Finding the pressure at which Ta2O5 (Cmmm) reaches a set lattice parameter b

Problem: at which pressure does the lattice parameter b of Ta2O5 (Cmmm) reach 12.9345 Å, within 0.0080 Å? Calculations with PET-MAD-S 1.6 in UPET 0.3.1 answer this. The setting must be one of 0, 2.5, 5 and 7.5 GPa, as no other runs are possible.

To begin, 0 GPa is tried, giving 13.0341 Å. Next step: 5 GPa, chosen because the value is too high and pressure usually shortens the lattice parameters. This run gives 12.9315 Å. Since this lies within the tolerance of the target value, no further runs are needed. An interpolation between the runs puts exactly 12.9345 Å at about 4.85 GPa.